The question for this part of the work was at what biaxial strain in the (001) plane the mean nearest-neighbour distance of GaSb (zinc blende) comes to 2.671 Å, within 0.002 Å. We answered it with PBEsol calculations in CP2K. Only the settings -2.4, -1.2, 0, +1.2 and +2.4 % were available for runs, and no values between them have been computed.

The first run, at +2.4 %, gave 2.694 Å. The value obtained so far was too high, and since stretching a crystal usually moves its atoms apart, the search moved to +1.2 %, which gave 2.682 Å.

Following a straight line through the previous two results, we expected to meet the target at about +0.1 %. The closest available setting, 0 %, gave 2.671 Å. Since this is within the tolerance, the search was complete.